# Selecting crystals that contain nickel by their density of states near the Fermi level: a worked example

The question is which of 11 crystals that contain nickel reaches a density of states near the Fermi level of 0.440 states/eV per atom, to within 0.030 states/eV per atom. Each candidate is calculated separately with r2SCAN, using Quantum ESPRESSO. All structures had first been relaxed with PBEsol. The properties were then calculated with another method.

The following table shows each candidate with its known mean atomic mass.

```
candidate,mean atomic mass (u)
CoNiSi2 (P2_1),43.4
Mn3NiP (P4/mmm),50.9
FeCoNiPd (Pmmm),70.0
CoNi3 (C2/m),58.8
NiPt (R-3m),126.9
Fe2NiPt (Pmmm),91.4
Fe6NiPt (P4/mmm),73.6
Ni3Pt2RuSi3 (Amm2),83.5
Ni6BC2 (P-62m),43.0
NiPdSi2 (Pmn2_1),55.3
NiSi (P2_13),43.4
```

Earlier results for crystals that contain nickel show that those with a higher mean atomic mass mostly have a higher density of states near the Fermi level. This rule guides the choice of the next candidate. Candidate 1 is Fe2NiPt, with a calculated density of states near the Fermi level of 0.579 states/eV per atom. Too high. Following the rule of thumb, we pick Fe6NiPt, with a lower mean atomic mass of 73.6 u. The result is 0.578 states/eV per atom. The result is above the target. The next choice is a crystal with a lower mean atomic mass: CoNi3, at 58.8 u. It gives 1.101 states/eV per atom. For CoNi3, the value went the wrong way, contrary to the rule of thumb. This shows that the mean atomic mass is not the only factor. We continue. To lower the result, we choose a lower mean atomic mass. The candidate Ni6BC2 (43.0 u) gives 0.427 states/eV per atom. Ni6BC2 meets the target with 0.427 states/eV per atom. The search took four runs.